**Crystals with the zinc-blende structure screened by volume per atom**

Of 13 crystals with the zinc-blende structure, one with a volume per atom of 19.29 Å³, within 2.00 Å³, is sought. Each candidate is calculated in turn with r2SCAN in VASP 6.6.1.

Already available for all candidates is the mean atomic mass:

```
candidate  mean atomic mass (u)
NiP                        44.8
BaTe                      132.5
InSb                      118.3
MgTe                       76.0
ZrH                        46.1
LiF                        13.0
SrTe                      107.6
LiH                         4.0
BeSe                       44.0
OsTe                      158.9
TaO                        98.5
CuCl                       49.5
HfB                        94.7
```

Trend for crystals with the zinc-blende structure from earlier results: higher mean atomic mass, mostly larger volume per atom. The candidates are chosen accordingly.

1. Run 1, MgTe: 33.76 Å³.
2. Above the target, so the choice moves to a lower mean atomic mass. BeSe (44.0 u) gives 17.25 Å³.
3. The last two results, joined by a straight line, place the target near a mean atomic mass of 48.0 u. CuCl, with 49.5 u, comes nearest and gives 19.20 Å³.

This crystal is the one sought, and the search ends.